For PbTiO3 (I4/m), we look for the biaxial strain in the (001) plane that gives a band gap of 2.34 eV, to within 0.01 eV. Each run is a PBE calculation in GPAW. The choice is restricted to -1.5, -0.75, 0, +0.75 and +1.5 %, since these are the only settings at which a run can be made.

The first run, at 0 %, gives 2.38 eV.

We are above the target, and one run cannot show the way. A second run, at +0.75 %, gives 2.41 eV.

By a straight-line estimate from the two latest runs, we need about -1.00 %. The closest setting is -0.75 %, which gives 2.34 eV.

This meets the tolerance, and no further runs are needed.